# Choosing a crystal with a set density from a group of crystals that contain magnesium

I wanted to find out which of 13 crystals that contain magnesium had a density of 3.1 g/cm³, within 0.1 g/cm³. The candidates were calculated one at a time with PBE in SIESTA.

The following table lists the candidates with their mean atomic mass, which did not need to be calculated.

| candidate | mean atomic mass (u) |
|---|---|
| Mg3Bi (Cu3Au type) | 70.47 |
| Li2MgC2O6 (R-3) | 14.38 |
| Mg2ZnCu3 (R-3m) | 50.77 |
| MgAu (CsCl type) | 110.64 |
| SrMgF4 (R-3m) | 31.32 |
| MgSnO3 (R-3) | 38.20 |
| LiMg (P-6m2) | 15.62 |
| MgS (zinc blende) | 28.18 |
| Mg2CdN2 (P-3m1) | 37.81 |
| Cs2MgTiBr6 (P-3m1) | 81.74 |
| BaLi2MgP2O8 (P-3) | 26.10 |
| MgSiO3 (Cm) | 20.08 |
| Mg3Sb2P4 (P-43m) | 48.93 |

Earlier results showed a trend for crystals that contain magnesium: those with a higher mean atomic mass mostly had a higher density. This guided which candidate was tried.

The search began with Mg2ZnCu3. Its density came out as 5.7 g/cm³. To bring the value down, a candidate with a lower mean atomic mass was needed. The choice was LiMg, at 15.62 u, and its result was 1.2 g/cm³. A linear estimate based on the last two results gave a mean atomic mass of about 30.46 u. The closest remaining candidate, SrMgF4 at 31.32 u, gave 3.8 g/cm³. The last two results, joined by a straight line, pointed to a mean atomic mass of about 27.09 u. The next candidate was therefore BaLi2MgP2O8, with 26.10 u, and it gave 3.8 g/cm³. The value was too high. The next candidate therefore had a lower mean atomic mass: MgSiO3, with 20.08 u, which gave 3.1 g/cm³. This matched the target of 3.1 g/cm³, and the search was stopped.